This section determines, by r2SCAN calculations in VASP, the shear strain between [11-20] and [0001] that brings the mean nearest-neighbour distance of ScCo3B2 (P6/mmm) to 2.1558 Å with a tolerance of 0.0007 Å. The available runs are restricted to 0, +0.75, +1.5 and +2.25 %.

A first calculation at +1.5 % returns 2.1518 Å. The value is too low. With only one point there is no indication of direction, so a second run follows at +0.75 %, giving 2.1561 Å. This falls within tolerance, so the search is complete after two runs. An interpolation between runs places the exact value of 2.1558 Å at around +0.802 %.